The aim is to find the biaxial strain in the (010) plane at which the volume per atom of ScGaO3 (C2/m) reaches 12.39 Å³, within 0.04 Å³. Calculations with PBE in VASP 6.6.1 are used. Calculations are available only at -2.4, -1.2, 0, +1.2 and +2.4 %.

We start at 0 % and obtain 12.19 Å³. The current value is too low, and stretching a crystal usually gives it more volume. The search therefore moves to +2.4 %, which yields 12.61 Å³. Fitting a straight line to the last two runs puts the target near +1.1 %. At +1.2 %, the nearest available setting, the result is 12.40 Å³. The result is within tolerance, which ends the search after three runs.

All runs described above, in the order performed:

| strain (%) | volume per atom (Å³) |
|---|---|
| 0 | 12.19 |
| 2.4 | 12.61 |
| 1.2 | 12.40 |